Searching among crystals that contain oxygen for a given Debye temperature

Among 11 crystals that contain oxygen, we look for one whose Debye temperature comes to 527.7 K, allowing 9.0 K. The Debye temperature is obtained with MACE-MPA-0+D3(BJ) in MACE 0.3.16, candidate by candidate. As a guide, the known mean atomic mass of each candidate is collected in the table that follows.

```
candidate,structure,mean atomic mass (u)
YSc2InO6,R3,39
ZrHfTiGeO8,I-4,43
LuYTa2O8,P2,63
Ba2ZrPbO6,P4/mmm,67
Li2MgO2,P-3m1,14
AlGa5In2O12,P1,40
YAlCO,P6_3mc,36
LuGaO3,R3c,59
Y2ZrO5,C2/c,44
Al2GaInO6,P-3m1,33
ScZnInO4,R3m,41
```

Within crystals that contain oxygen, earlier results show the Debye temperature mostly falling as the mean atomic mass rises, so that a higher mean atomic mass points to a lower Debye temperature. This guides the selection.

For LuYTa2O8, the first candidate, the calculation gives 390.6 K. Below the target as it is, this result calls for a crystal with a lower mean atomic mass. The choice falls on Y2ZrO5, with 44 u, which gives 456.8 K. With the last value too low, YAlCO is taken next, as its mean atomic mass (36 u) is lower. The calculation yields 636.8 K. The linear estimate from the last two results is a mean atomic mass of about 41 u. Closest to this among those left is ScZnInO4 at 41 u, giving 432.6 K. Drawing a straight line through the last two points, one expects the target at a mean atomic mass of roughly 39 u. The nearest remaining crystal is YSc2InO6, with 39 u, which yields 528.2 K. The crystal sought is therefore this one, found within the tolerance of the target after five runs.